The task is to find, among 11 films with (100) faces that contain titanium, the one with a surface energy of 2.1 J/m² within 0.1 J/m². Calculations with PBE in the unnamed plane-wave code treat the candidates one by one. Earlier calculations provide the mean nearest-neighbour distance of every candidate. The table shows these values.

| candidate | crystal structure | film | mean nearest-neighbour distance (Å) |
|---|---|---|---|
| TiSi(100) | Pnma | 6.5 Å | 2.448 |
| SrTiO3(100) | I4/mcm | 5.6 Å | 1.973 |
| TiAl3(100) | I4/mmm | 3.9 Å | 2.694 |
| SrZrTiPbO6(100) | I-4 | 5.7 Å | 1.998 |
| TiAl2Ni(100) | I4/mmm | 4.3 Å | 2.572 |
| HfTiO4(100) | C2/m | 5.1 Å | 1.938 |
| HfTi5N6(100) | C2/m | 6.5 Å | 2.095 |
| Ti2SeS(100) | Imm2 | 6.7 Å | 2.467 |
| Sr2ZrTiO6(100) | I4/m | 8.5 Å | 2.059 |
| Ti4O5(100) | I4/m | 13.3 Å | 2.011 |
| HfTi2(100) | C2/m | 21.2 Å | 2.885 |

For films with (100) faces that contain titanium, earlier results link a larger mean nearest-neighbour distance to a higher surface energy in most cases. The choice of the next candidate follows this trend.

HfTi5N6(100) comes first and gives 1.5 J/m². Since the value lies below the target, the search picks Ti2SeS(100), whose mean nearest-neighbour distance of 2.467 Å is larger. It gives 1.3 J/m². With Ti2SeS(100), the result drifts away from the target, so the rule based on the mean nearest-neighbour distance does not hold here. Since the value lies below the target, the search picks HfTi2(100), whose mean nearest-neighbour distance of 2.885 Å is larger. It gives 2.1 J/m². The crystal therefore fits the target, which ends the search.